The search covers 8 crystals that contain aluminium, with a target shear modulus of 26 GPa and a tolerance of 3 GPa. The shear modulus of one candidate at a time is calculated with PET-MAD-S 1.6 in UPET. Earlier calculations give the following values of volume per atom for the candidates.

| candidate | volume per atom (Å³) |
|---|---|
| Al5InSb4As2 (P3m1) | 28.20 |
| Al4AsP2N (R3m) | 18.36 |
| Al2B4P5N (Cm) | 12.79 |
| NbAlRu2 (Heusler) | 14.60 |
| AlIn2B3As6 (Cm) | 19.44 |
| AlGa2In4As7 (C2) | 25.89 |
| AlGa2Sb3 (I-4m2) | 29.12 |
| AlGaBSb3 (P3m1) | 25.38 |

The choice of candidates follows a trend seen in earlier results for crystals that contain aluminium, where a larger volume per atom mostly goes with a lower shear modulus.

Candidate 1 is AlGa2In4As7, and the result is 31 GPa. Too high. Moving to a larger volume per atom, the next candidate is Al5InSb4As2 (28.20 Å³), with a result of 28 GPa. This crystal therefore meets the criterion, and the search stops after two runs.